# Finding the strain along [010] under uniaxial stress that gives NiRuWMo (Pmm2) the wanted uniaxial stress

For NiRuWMo (Pmm2), I'm looking for the strain along [010] under uniaxial stress that gives a uniaxial stress of 6.2 GPa ± 0.6 GPa, using PBEsol in VASP. The settings we could run are -1.6, -0.8, +0.8 and +1.6 %. Nothing in between was computed.

The first calculation, at -0.8 %, gives -3.0 GPa.

More stretching needs more tensile stress. Given that the value is too low, +1.6 % is the sensible next setting, and it gives 6.0 GPa. Close enough to the target of 6.2 GPa. Done after two runs.